### Finding a target band gap among crystals of three elements

Among 10 crystals of three elements, we look for a band gap of 1.530 eV. A deviation of up to 0.060 eV is accepted. Candidates are calculated one by one with PBEsol, using Quantum ESPRESSO 7.5. The structures used here come from an earlier relaxation with PBE. For every candidate, we already know the mean atomic mass:

| candidate | structure | mean atomic mass (u) |
|---|---|---|
| K2ReI6 | Fm-3m | 114.0 |
| ScInN2 | Cm | 46.9 |
| ZrHf3N4 | R-3m | 85.3 |
| Ga2BiAs | R3m | 105.8 |
| GaInS3 | R-3 | 56.1 |
| TiMoN | I-4m2 | 52.6 |
| Zr5SnN8 | F-43m | 49.1 |
| In2AuSn | P3m1 | 136.3 |
| Al2CuAg | R3m | 56.3 |
| CaBe3O4 | Amm2 | 16.4 |

Earlier results for crystals of three elements show that a higher mean atomic mass mostly goes with a smaller band gap. This guides the choice.

The search begins with In2AuSn, which gives 0.000 eV. This is too low. So the next crystal should have a lower mean atomic mass. We take Ga2BiAs, with mean atomic mass 105.8 u. It gives 0.000 eV. The result is below the target. Next: a crystal with a lower mean atomic mass, namely Al2CuAg (56.3 u). Result: 0.000 eV. Since the result is too low, we choose a crystal with a lower mean atomic mass. This is CaBe3O4, at 16.4 u. Its result is 3.678 eV. From a straight line through the two most recent points, a mean atomic mass of about 39.7 u is expected to meet the target. Among those left, ScInN2 (46.9 u) is nearest, and its result is 1.402 eV. The search ends here without a match. The results so far and the search rule place the wanted mean atomic mass between 16.4 u and 46.9 u. No untried candidate falls in that range. The closest result is that of ScInN2, at 1.402 eV.